# The mean nearest-neighbour distance of YRh2 (cubic Laves) as a function of biaxial strain in the (001) plane

We seek the biaxial strain in the (001) plane that brings the mean nearest-neighbour distance of YRh2 (cubic Laves) to 2.72 Å. The tolerance is 0.01 Å. Calculations use PBEsol in VASP 6.6.1. Calculations are available only at -2.25, -1.5, -0.75 and 0 %.

The first run, at 0 %, gives 2.78 Å. Because stretching a crystal usually moves its atoms apart, a result that is too high points to -0.75 %. That setting gives 2.76 Å. Drawing a straight line through the last two results points to about -2.25 %. At the nearest setting, -2.25 %, the result is 2.72 Å. This is within the tolerance of the target, so the search stops.